## Finding the biaxial strain in the (001) plane that gives YSc2InN4 (Pmm2) a chosen volume per atom

For YSc2InN4 (Pmm2), the volume per atom depends on the biaxial strain in the (001) plane. The search seeks a volume per atom of 12.392 Å³, within 0.040 Å³. The calculations use VASP with r2SCAN. The possible settings are -2, -1, 0, +1 and +2 %. Values between them were not calculated.

A first calculation at +1 % yields 12.785 Å³.

The result so far was too high. Since stretching a crystal usually gives it more volume, the next run used −1 %. It gave 12.416 Å³. With 12.416 Å³ at −1 %, the target is met. The search used two runs.